This section determines, by PBE calculations in CP2K 2026.2, the strain along [010] under uniaxial stress that brings the minimum direct gap of Al8AsP7 (Pmm2) to 1.51 eV with a tolerance of 0.01 eV. The available runs are restricted to -1, 0, +1 and +2 %.

Run one is made at -1 % and gives 1.59 eV. The first run was made at one end of the range of settings, and its value came out too high. Only settings on one side of it therefore remain, so +1 % was run next, giving 1.51 eV. This falls within tolerance, so the search is complete after two runs.